The mean nearest-neighbour distance of MoSiGe (Cmcm) should come to 2.582 Å, within 0.001 Å. Runs with PBE in GPAW 26.7.0 search for the thickness of a film with (001) faces that gives it. The only available settings are 4.6, 7, 9.3 and 11.6 Å.

First run at 9.3 Å: 2.567 Å. That is too low, and one run does not show which way to go, so a second run follows at 7 Å: 2.566 Å. Wrong direction. Next is 11.6 Å, on the other side, which gives 2.582 Å. With this result inside the tolerance, the search is complete.